The question: which of 11 crystals of space group P4/mmm has a formation energy of -2.18 eV/atom, within 0.09 eV/atom? The formation energy is calculated with PBEsol in Quantum ESPRESSO, one candidate at a time. Each candidate's mean atomic mass is known in advance, as follows:

\begin{tabular}{lr}
\hline
candidate & mean atomic mass (u) \\
\hline
Ca2ScTaO6 & 40 \\
Ba2NbRuO6 & 56 \\
Zr2TiTaN4 & 58 \\
Hg2Pd & 169 \\
GePb3S4 & 103 \\
BaSrLi2Cl6 & 45 \\
InAlN2 & 42 \\
Nb2CrFe & 73 \\
GaCo6PdN2 & 56 \\
Ti4Co4NiRu & 59 \\
Na2NbSbO6 & 36 \\
\hline
\end{tabular}

The trend holds within crystals of space group P4/mmm. Earlier results link a higher mean atomic mass to a higher formation energy in most cases. So the mean atomic mass guides the choice.

Starting with GaCo6PdN2, we obtain -0.14 eV/atom.

The last result is too high. So the next candidate has a lower mean atomic mass: Ca2ScTaO6, at 40 u. It gives -3.14 eV/atom.

Drawing a straight line through the last two results gives about 45 u for the mean atomic mass. Of those left, BaSrLi2Cl6 (45 u) is nearest: -2.21 eV/atom.

That crystal meets the target of -2.18 eV/atom. The search ends after three runs.